Using PBEsol in VASP, I calculated the band gap for one candidate at a time, to find which of 11 crystals of space group C2/m that contain iodine reaches 1.518 eV within 0.100 eV.

The table below lists the volume per atom of each candidate, as known from earlier calculations.

```
candidate	volume per atom (Å³)
MnSbSe2I	25.795
Ca2I3Br	38.003
MnBiSe2I	26.378
Rb6IBr5	35.230
Bi4PIO4	19.263
KTlPb2I6	40.266
Ca6As2PI3	29.475
Bi4AsIO4	19.516
CdBiS2I	26.107
Bi4SbIO4	20.346
Cs3I2Br	43.480
```

Among crystals of space group C2/m that contain iodine, a larger volume per atom has mostly gone together with a larger band gap in earlier results, and this guided the search.

1. The first calculation, for Ca2I3Br, gave 3.426 eV.
2. That is too high, so I took a crystal with a smaller volume per atom next: CdBiS2I, with a volume per atom of 26.107 Å³. It gave 1.504 eV.

This is the crystal sought. The search took two runs in total.